At what biaxial strain in the (0001) plane does the density of ZrW2S6 (P3m1) come to 6.68 g/cm³, within 0.01 g/cm³? To answer this, we carried out PBE+D3(BJ) calculations with VASP. The setting can take only the values -1.5, -1, -0.5 and 0 %, and no other values were available for the calculations.

The search begins at 0 %, with a result of 6.51 g/cm³. At this point the value is too low. It is known that stretching a crystal usually lowers its density. Following this, we chose -1 %, which gives 6.62 g/cm³. Fitting a straight line to the last two points gives an estimate of about -1.55 %. The next run is at the nearest available setting, -1.5 %, and gives 6.68 g/cm³. The result falls within the tolerance, which completes the search after three runs.